Starting from 12 crystals of space group R3m, candidates were calculated one by one with WC in SIESTA to find one with a maximum zone-centre phonon frequency without LO shift of 812.7 cm⁻¹, within 20.0 cm⁻¹. For each candidate, the volume per atom from earlier calculations is given here.

| candidate | volume per atom (Å³) |
|---|---|
| HgSnCO | 16.45 |
| MgGeN2 | 12.27 |
| GaInAs2 | 26.04 |
| GaInN2 | 13.72 |
| CuSbSeO | 18.72 |
| GaInSb2 | 32.03 |
| SnTe | 31.64 |
| ZnAlSbSe | 26.55 |
| GaInP2 | 23.13 |
| YInN2 | 16.93 |
| In2AsP | 27.33 |
| MgPbS2 | 28.47 |

In earlier results for crystals of space group R3m, those with a larger volume per atom mostly had a lower maximum zone-centre phonon frequency without LO shift, and this trend guided the search. The first calculation, for In2AsP, gave a maximum zone-centre phonon frequency without LO shift of 303.2 cm⁻¹. To raise the value, a smaller volume per atom was needed. MgGeN2, with a volume per atom of 12.27 Å³, came next and gave 800.2 cm⁻¹. The search ended here, since this crystal was the one being looked for.